Question: at which biaxial strain in the (0001) plane does the maximum zone-centre phonon frequency without LO shift of BaSrTi2O6 (R3m) reach 823.8 cm⁻¹, within 3.0 cm⁻¹? Calculations with PBEsol in the unnamed plane-wave code answer it. Only the settings -2, -1, 0, +1 and +2 % are available for runs.

The search starts at 0 %, which gives 795.6 cm⁻¹. The value is below the target, but one run cannot show the direction. At +2 % the result is 771.7 cm⁻¹.

By a straight line through the last two points, the target lies at about -2.4 %. -2 % is nearest and gives 824.1 cm⁻¹. This lies within the tolerance of the target, so no further run is needed. Total: three runs.